Pressure and the lattice parameter a of RuC3Br2O3 (C2/m)

The task is to locate the pressure for which the lattice parameter a of RuC3Br2O3 (C2/m) equals 9.932 Å, with a tolerance of 0.040 Å. All runs use rVV10 in the unnamed code. Runs can be carried out at 0, 2, 4 and 8 GPa, and at no other settings.

Starting at 0 GPa, the calculation returns 10.512 Å. Given that pressure usually shortens the lattice parameters, and that the present value is too high, the setting 2 GPa follows. Its result is 10.145 Å. A linear estimate based on the last two results gives about 3.2 GPa. At 4 GPa, the nearest available setting, the value is 9.934 Å. Since the target of 9.932 Å is met within the tolerance, the search stops here.